Among 9 crystals with the rock-salt structure, one with a bulk modulus of 168.9 GPa (tolerance 2.0 GPa) is sought. Candidates are calculated one after the other with PET-OMat-S in UPET. Previous calculations have established the mean nearest-neighbour distance of each candidate. These values are collected here.

| candidate | mean nearest-neighbour distance (Å) |
|---|---|
| AlAs | 2.654 |
| NaBr | 3.018 |
| PbSb | 3.184 |
| TmN | 2.406 |
| SrO | 2.602 |
| ScTe | 2.948 |
| ScS | 2.611 |
| YS | 2.763 |
| ScSe | 2.741 |

The choice of candidates is guided by earlier results for crystals with the rock-salt structure, in which a larger mean nearest-neighbour distance mostly came with a lower bulk modulus.

The first candidate is PbSb, and its bulk modulus comes out as 37.3 GPa. Since the value is too low, the next candidate is TmN, with a smaller mean nearest-neighbour distance of 2.406 Å. Its result is 169.8 GPa. The search is complete after two runs, with this crystal as the result.